A crystal with the target elastic constant C12 among crystals with the rock-salt structure

Among 11 crystals with the rock-salt structure, I searched for one with an elastic constant C12 of 54.7 GPa, to within 8.0 GPa, calculating candidates one by one with CHGNet 0.3.0 in the chgnet package. I list the mean nearest-neighbour distance of each candidate here, as known from earlier calculations.

| candidate | mean nearest-neighbour distance (Å) |
|---|---|
| TaC | 2.24 |
| VN | 2.06 |
| PbTe | 3.29 |
| SiGe | 2.60 |
| TiN | 2.12 |
| ScN | 2.26 |
| ScP | 2.67 |
| PbSe | 3.11 |
| TaN | 2.21 |
| NbN | 2.23 |
| LaP | 3.01 |

Among crystals with the rock-salt structure, a larger mean nearest-neighbour distance has mostly gone with a lower elastic constant C12 in earlier results, so I let that guide which candidate to try. The first candidate is PbTe, and its elastic constant C12 comes out as 31.5 GPa. That is too low, so I take a crystal with a smaller mean nearest-neighbour distance: PbSe, with 3.11 Å. It gives 30.9 GPa. Against the rule of thumb, PbSe takes the value further from the target. So the mean nearest-neighbour distance is not the only factor, and the search continues. To bring the value up I go to a smaller mean nearest-neighbour distance: LaP at 3.01 Å gives 56.9 GPa. This is the crystal I was looking for.